The search determines the strain along [100] under uniaxial stress at which the volume per atom of HfTiSi2S8 (I-4m2) reaches 20.043 Å³ to within 0.010 Å³, using r2SCAN calculations in the unnamed plane-wave code. The runs are restricted to -2.25, -1.5, -0.75 and 0 %.

The search starts at 0 %, with 20.143 Å³. The value so far is too high. Since stretching a crystal usually gives it more volume, the next run uses -0.75 %, which gives 20.048 Å³. This is within the tolerance of the target, and the search ends.